At which pressure does the density of Ta (bcc) come to 17.948 g/cm³, within 0.070 g/cm³? This is answered by PBE calculations carried out in Quantum ESPRESSO. Results can be obtained at 0, 5, 10 and 20 GPa and at no intermediate or additional settings.

At 5 GPa, a value of 16.895 g/cm³ is obtained. It is known that pressure raises the density. With the current value too low, 10 GPa was therefore chosen next, and 17.277 g/cm³ was obtained. The linear estimate based on the last two runs is 18.8 GPa. Taking the nearest available setting, 20 GPa, yields 17.977 g/cm³. The target of 17.948 g/cm³ is thus met within the tolerance, and the search is concluded after three runs.